Finding the biaxial strain in the (0001) plane that gives Co5Cu (P-3m1) the wanted density

We look for the biaxial strain in the (0001) plane at which Co5Cu (P-3m1) has a density of 9.187 g/cm³, within 0.020 g/cm³, and run PBE calculations in VASP to find it. We pick the answer from -1.6, -0.8, 0, +0.8 and +1.6 %, because those are the only settings we can run.

We begin with 0 %, which gives 8.966 g/cm³. With the value too low, we turn to −0.8 %, because stretching a crystal usually lowers its density. This run gives 9.069 g/cm³. A straight line through the last two runs reaches the target at about −1.72 %. The nearest available setting is −1.6 %, which gives 9.175 g/cm³. This lies within the tolerance, so the search stops here after three runs.